This section searches 15 crystals that contain boron for one whose minimum optical phonon frequency equals 80.0 cm⁻¹, allowing a deviation of 7.0 cm⁻¹. Each candidate is calculated separately in UPET 0.3.1 with PET-OMat-S.

The bulk modulus of each candidate is known from earlier calculations and is listed in the following table.

```
candidate	structure	bulk modulus (GPa)
AlB2AsP2	I-4m2	117.3
CrCoB8	P2/m	251.0
CrWB8	C2/m	263.4
Fe2NiPdB2	Cm	184.6
AlB4PN4	R3m	246.2
AlGa2B3N6	P3m1	235.4
Zr4In2BO	P-3m1	92.0
ZrWB4	P-6m2	253.0
Ti2TaNbB8	Pmmm	267.0
WB2	P6/mmm	265.6
CoNi2PtB4	Pm	268.0
ScIn3B3	R3m	57.6
VWB2	Amm2	294.7
TiTaVB3	Imm2	220.1
Pt4B3	C2/c	202.9
```

Earlier results for crystals that contain boron show that those with a higher bulk modulus mostly also have a higher minimum optical phonon frequency. This tendency guides the choice of candidates here. The calculation for AlB2AsP2, taken first, gives 158.7 cm⁻¹. Since the result exceeds the target, the next candidate is chosen with a lower bulk modulus. This is ScIn3B3, with a bulk modulus of 57.6 GPa, and its calculation yields 76.3 cm⁻¹. With this result, the crystal sought has been found, the target of 80.0 cm⁻¹ having been met after two runs.